## Matching a desired band gap across crystals of two elements

To find a crystal among 13 crystals of two elements with a band gap of 2.2 eV (within 0.2 eV), candidates were calculated one after another at the r2SCAN0 level using VASP 6.6.1. The geometries were taken from earlier relaxations performed with r2SCAN.

Each candidate's mean atomic mass, known in advance, is listed below.

```json
[
  {"candidate": "AlN (zinc blende)", "mean atomic mass (u)": 20.5},
  {"candidate": "MnF2 (P4_2/mnm)", "mean atomic mass (u)": 31.0},
  {"candidate": "GeO2 (Pccn)", "mean atomic mass (u)": 34.9},
  {"candidate": "GaAs (wurtzite)", "mean atomic mass (u)": 72.3},
  {"candidate": "Al4C3 (R-3m)", "mean atomic mass (u)": 20.6},
  {"candidate": "SiC (wurtzite)", "mean atomic mass (u)": 20.0},
  {"candidate": "CdS (zinc blende)", "mean atomic mass (u)": 72.2},
  {"candidate": "GaN (wurtzite)", "mean atomic mass (u)": 41.9},
  {"candidate": "Mg2Sn (antifluorite)", "mean atomic mass (u)": 55.8},
  {"candidate": "CoF2 (P4_2/mnm)", "mean atomic mass (u)": 32.3},
  {"candidate": "Si11Ge5 (Pm)", "mean atomic mass (u)": 42.0},
  {"candidate": "LaN (P6_3/mmc)", "mean atomic mass (u)": 76.5},
  {"candidate": "NiF2 (P4_2/mnm)", "mean atomic mass (u)": 32.2}
]
```

Among crystals of two elements, a higher mean atomic mass has mostly gone with a smaller band gap in earlier results, and the choice of candidates is guided by this. We began with SiC, whose band gap comes out as 4.1 eV. Being too high, this led us to a candidate with a higher mean atomic mass, namely GeO2 (34.9 u), for which the calculation gives 6.5 eV. This result for GeO2 goes against the rule of thumb, moving away from the target, and so the mean atomic mass cannot be all that matters. Being too high, this led us to a candidate with a higher mean atomic mass, namely GaAs (72.3 u), for which the calculation gives 2.2 eV. As this value agrees with 2.2 eV within the tolerance, this is the crystal sought, and the search ends here.